Calculations with optB86b-vdW in VASP are made one candidate at a time to find which of 11 crystals that contain indium has a minimum direct gap of 1.855 eV, within 0.060 eV.

The table below gives the known mean atomic mass of each candidate.

<table>
<tr><th>candidate</th><th>mean atomic mass (u)</th></tr>
<tr><td>InSe (C2/m)</td><td>97</td></tr>
<tr><td>Ga3In3WO12 (R3)</td><td>49</td></tr>
<tr><td>YScIn2N4 (Pmm2)</td><td>52</td></tr>
<tr><td>AlInP2 (R3m)</td><td>51</td></tr>
<tr><td>Al2GaInN4 (P-42m)</td><td>37</td></tr>
<tr><td>InSe (P-6m2)</td><td>97</td></tr>
<tr><td>AlInAs2 (R3m)</td><td>73</td></tr>
<tr><td>InAlSb2 (R3m)</td><td>96</td></tr>
<tr><td>GaInP2 (R3m)</td><td>62</td></tr>
<tr><td>InBPN (P-6m2)</td><td>43</td></tr>
<tr><td>GaInTe2 (P-6m2)</td><td>110</td></tr>
</table>

Among crystals that contain indium, those with a higher mean atomic mass have mostly had a smaller minimum direct gap in earlier results, and the search uses this as a guide. The search starts with AlInAs2, which gives 0.398 eV. With the result too low, the search turns to a lower mean atomic mass. Al2GaInN4, with 37 u, gives 1.876 eV. This matches the target within the tolerance, so this crystal is the one sought.